# Searching crystals that contain hafnium for a given band gap

Using r2SCAN in VASP, I calculate the band gap of 13 crystals that contain hafnium one by one until one comes to 3.95 eV, within 0.20 eV. Here is the mean nearest-neighbour distance of each candidate, as known from previous calculations.

```
candidate            mean nearest-neighbour distance (Å)
HfAg3 (Cu3Au type)                                 2.970
HfTiO4 (Cm)                                        1.908
Zr3Hf3O2 (P1)                                      2.245
ZrHfPb2O6 (Fm-3m)                                  2.234
HfTiO4 (P4/nbm)                                    1.920
ZrHfPb2O6 (Amm2)                                   2.097
HfAl (P4/mmm)                                      2.962
HfNbN2 (C2/m)                                      2.190
Hf4Al3C6 (P6_3/mmc)                                2.146
Hf2Ti3C2N3 (Imm2)                                  2.168
ZrHfS4 (I-4m2)                                     2.522
Hf3Si3N8 (Imm2)                                    1.866
ZrHfSiSnO8 (I-4m2)                                 1.838
```

I choose the candidates using a trend from earlier results: among crystals that contain hafnium, the band gap is mostly smaller where the mean nearest-neighbour distance is larger. My first calculation is for Hf4Al3C6, which gives 0.00 eV. I need a higher value, so I go to a crystal with a smaller mean nearest-neighbour distance. For ZrHfSiSnO8, with 1.838 Å, I get 4.20 eV. I draw a straight line through the last two points and read off a mean nearest-neighbour distance of about 1.856 Å. Among those left, Hf3Si3N8 (1.866 Å) is nearest, and I get 1.88 eV. At this point I have to report that the search found nothing. From the rule I followed and the results collected, the mean nearest-neighbour distance of the wanted crystal should lie between 1.838 Å and 1.866 Å. No candidate still on my list has a mean nearest-neighbour distance in that range. For comparison, the closest result was ZrHfSiSnO8's, 4.20 eV.